## Searching crystals that contain carbon for a target formation energy

Which of 16 crystals that contain carbon has a formation energy of 0.325 eV/atom, within 0.080 eV/atom? We calculate the formation energy for one candidate at a time with PBE in CP2K. The table below lists the volume per atom of each candidate from earlier calculations.

| candidate | structure | volume per atom (Å³) |
|---|---|---|
| Cr6Cu2CN | Fm-3m | 11.0 |
| Ge3Sn2C3 | P3m1 | 17.7 |
| GeCO4 | F-43m | 15.3 |
| GeSiC2 | P-4m2 | 11.3 |
| ZrTaC2 | R3m | 15.1 |
| TaWC2 | P3m1 | 13.4 |
| Al2CS | R3m | 15.6 |
| NbWSiC | Pmm2 | 13.7 |
| CdGeCS | Pmm2 | 18.5 |
| Ti4C3N | R-3m | 10.0 |
| Si5Ge5C2 | Pm | 18.2 |
| WGeC2 | P3m1 | 12.7 |
| ZrHf2Ti3C2N4 | Amm2 | 11.1 |
| GeSn2C2 | R3m | 17.8 |
| Ti2CN | R3m | 12.6 |
| Ta3NbC4 | Cmmm | 11.1 |

Among crystals that contain carbon, a larger volume per atom has mostly gone with a higher formation energy in earlier results. The search uses this to choose candidates.

1. For ZrHf2Ti3C2N4, the first candidate, the calculation gives -1.531 eV/atom.
2. The result falls short of the target. We pick a crystal with a larger volume per atom, Si5Ge5C2 at 18.2 Å³, and obtain 0.404 eV/atom.

The search ends with this crystal, which meets the target after two runs.